Which biaxial strain in the (0001) plane gives Na3BrCl2 (P-6m2) a band gap of 6.409 eV? A deviation of up to 0.010 eV is accepted. The band gap is calculated with G0W0@PBE in ABINIT 10.8.3. Before these calculations, each structure was relaxed with PBEsol. Only -3, -1.5, 0, +1.5 and +3 % are open to calculation.

At -3 %, the result is 6.374 eV.

The result is too low, and the first run sat at the edge of the range. So only one direction is left. Running -1.5 % gives 6.442 eV.

No available setting works. The results for -3 % and -1.5 % straddle the target of 6.409 eV, yet neither is within the tolerance. We report -1.5 %, which gives 6.442 eV. A linear estimate places the target at about -2.2 %.